Question: at which thickness of a film with (10-10) faces does the band gap of GaAs (wurtzite) reach 1.70 eV, within 0.05 eV? Calculations with PBEsol in GPAW answer it. Runs are possible only at 3.5, 6.9, 10.4 and 13.9 Å.

A first run at 13.9 Å yields 0.83 eV.

The opening run took the outermost setting and fell short of the target. This leaves a single direction open. Moving to 6.9 Å gives 1.07 eV.

The step helped but was too small, so 3.5 Å is tried next and gives 1.73 eV.

With this result inside the tolerance, the search is complete.